Finding the share of Hf replaced by Zr at which HfB2 (P6/mmm) reaches a target volume per atom

The question here is the share of Hf replaced by Zr at which the volume per atom of HfB2 (P6/mmm) comes to 9.969 Å³, within 0.020 Å³. It is answered by calculations with PBEsol in VASP. Calculations can be done at 0, 33.3, 66.7 and 100 % and at no other setting.

The first value, obtained at 100 %, is 10.089 Å³. A value that is too high at the outermost setting leaves a single direction open. The search therefore continues with 66.7 % and obtains 9.970 Å³. This agrees with 9.969 Å³ to within the tolerance, and the search is complete.